The search covers 11 crystals of space group I-4m2, with the goal of an elastic constant C13 of 27 GPa to within 3 GPa. Candidates are calculated one by one with PET-OMat-S as implemented in UPET.

From earlier calculations, the volume per atom is known for every candidate. The values are shown below.

\begin{tabular}{lr}
\hline
candidate & volume per atom (Å³) \\
\hline
HfFePdSi2 & 14.631 \\
Mg2BiSbN4 & 12.736 \\
VSi2BiO8 & 11.373 \\
Ge2Pb3C & 28.339 \\
NbCoNiSi2 & 12.929 \\
Ti2V2CN & 12.239 \\
Al2CuAsTe2 & 26.405 \\
Ge4Sn & 26.367 \\
GaIn2Bi3 & 38.161 \\
Si2PbC3 & 12.805 \\
Hg5Se3S2 & 29.255 \\
\hline
\end{tabular}

In earlier results for crystals of space group I-4m2, those with a larger volume per atom mostly had a lower elastic constant C13. The search relies on this trend when choosing candidates.

1. The calculation for Al2CuAsTe2, the first candidate, gives 43 GPa.
2. Because the last result is too high, the search moves to a crystal with a larger volume per atom, namely Hg5Se3S2 (29.255 Å³). The result is 38 GPa.
3. A straight line fitted to the previous two results reaches the target at a volume per atom of about 35.525 Å³. Of those not yet calculated, GaIn2Bi3 (38.161 Å³) comes nearest and yields 26 GPa.

That result is within the tolerance, so this is the crystal that was sought.